### Films with (10-10) faces screened for a target ionisation energy

Which of 10 films with (10-10) faces has an ionisation energy of 5.96 eV, within 0.09 eV? We calculate the ionisation energy for one candidate at a time. Each run uses WC in SIESTA. The band gap of each candidate was calculated earlier. The next table gives these values.

| candidate | crystal structure | film | band gap (eV) |
|---|---|---|---|
| Na2LiF3(10-10) | P-3m1 | 5.5 Å | 5.890 |
| CdSn2Te3(10-10) | P-3m1 | 15.5 Å | 0.347 |
| Zn3CdO4(10-10) | – | 11 Å, Cd at the surface | 0.631 |
| HgS(10-10) | wurtzite | 14.4 Å | 0.603 |
| ZnS(10-10) | wurtzite | 6.6 Å | 2.635 |
| MgZn3O4(10-10) | – | 11 Å, Mg at the surface | 1.389 |
| CdS(10-10) | P6_3mc | 7.3 Å | 1.435 |
| Cd3TeSe2(10-10) | – | 11 Å, Te at the surface | 0.798 |
| ZnSnF6(10-10) | R-3 | 7.6 Å | 1.731 |
| CdSe(10-10) | – | 11 Å, Se at the surface | 1.245 |

The choice is guided by earlier results for films with (10-10) faces. In those, the band gap and the ionisation energy mostly increase together. A larger band gap therefore points to a higher ionisation energy.

We begin with Na2LiF3(10-10), which gives 7.17 eV.

Too high. We move to a smaller band gap and choose ZnS(10-10) (2.635 eV). The result is 6.00 eV.

This is the crystal we were looking for. The search stops here.